Our aim is a net spin moment per atom of 1.42 μB for MnFe2Ni3 (P2/m), within 0.01 μB, by choosing the biaxial strain in the (001) plane. We find the right setting through PBEsol calculations done with VASP. Keep in mind that runs are possible at -2, -1, 0, +1 and +2 % and at no other settings.

At 0 %, the first calculation yields 1.45 μB. That lies above the target. To see which direction helps, we add a run at +2 %, and obtain 1.56 μB. A linear estimate from the last two runs points to about -0.5 %. The nearest setting we can use is -1 %, and it gives 1.41 μB. With this, the target of 1.42 μB is met within the tolerance, and we stop.